The question is this. At which biaxial strain in the (100) plane does the volume per atom of Al2SbAs (Cm) reach 26.260 Å³, within 0.060 Å³? We answer it with calculations using PET-OMat-S in UPET. Runs can only be made at -1.6, -0.8, 0, +0.8 and +1.6 %.

The first run, at 0 %, gives 26.779 Å³. Here the result is too high. Since stretching a crystal usually gives it more volume, we can tell where to look rather than guess. The next run uses -1.6 %, and it yields 26.121 Å³.

With the target between the results at -1.6 % and 0 %, the obvious next step is -0.8 %. It yields 26.441 Å³. We have now tried -1.6 % and -0.8 %, which sit next to each other among the settings. Their results lie on either side of 26.260 Å³, but neither is close enough. The best we can report is -1.6 %, with 26.121 Å³. A straight line between the two points meets the target at roughly -1.25 %.